This section locates, by PBEsol calculations in VASP, the biaxial strain in the (001) plane for which the static permittivity of Ba2HfTiO6 (P4mm) equals 32 within 2. Calculations are available only at -2.4, -1.2, 0 and +1.2 %.

At 0 %, the first calculation yields 46.
The value is too high. One run cannot indicate the direction, so we add a second run at -2.4 %, which gives 32.
With this, the search for 32 is complete after two runs.